## Finding the pressure that gives CoNi2Cu2 (R3m) the wanted volume per atom

We look for the pressure that brings the volume per atom of CoNi2Cu2 (R3m) to 10.25 Å³, with a tolerance of 0.03 Å³. The calculations use PBEsol as implemented in VASP. The choice is restricted to the settings 0, 5, 10 and 15 GPa, since runs are possible at these values only.

The search begins at 0 GPa, with a result of 10.71 Å³.

So far the value is too high. Since pressure lowers the volume per atom, the next run moves to the side that this points to, with 10 GPa, and gives 10.25 Å³. That is within the tolerance, so the search stops here.